This search looks for a minimum direct gap of 1.0 eV, within 0.1 eV, among 12 crystals of space group Imm2, calculating one candidate at a time with r2SCAN in GPAW.

Earlier calculations give the formation energy of each candidate:

```
candidate    formation energy (eV/atom)
Al2B3Sb5                           0.20
SrCaTi2O6                         -3.42
SnPb2Te2Se                        -0.46
AlGaInAs3                         -0.48
GaIn4As5                          -0.40
GaIn2SbAs2                        -0.35
Si2Ge2SnC                          0.18
YAlInN3                           -0.91
SiC2                               0.16
Ga2InAs3                          -0.43
Al2InAs2P                         -0.56
CsRbPdBr5Cl                       -1.32
```

Within crystals of space group Imm2, earlier results indicate that the minimum direct gap is mostly smaller where the formation energy is higher. This guides which candidate comes next. The search starts with Al2InAs2P, which gives 1.8 eV. Above the target. Next is Al2B3Sb5, whose formation energy is higher at 0.20 eV/atom, giving 0.3 eV. Drawing a straight line through the two latest points gives a formation energy near -0.15 eV/atom, so GaIn2SbAs2 (-0.35 eV/atom) is next. It gives 0.2 eV. The result for GaIn2SbAs2 moved away from the target, against the rule of thumb, so the formation energy is not all that counts. The search goes on. A lower formation energy should raise the result, so SnPb2Te2Se (-0.46 eV/atom) follows and gives 0.4 eV. Below the target. Next is AlGaInAs3, whose formation energy is lower at -0.48 eV/atom, giving 1.0 eV. This crystal fits the target, and no further candidates are needed.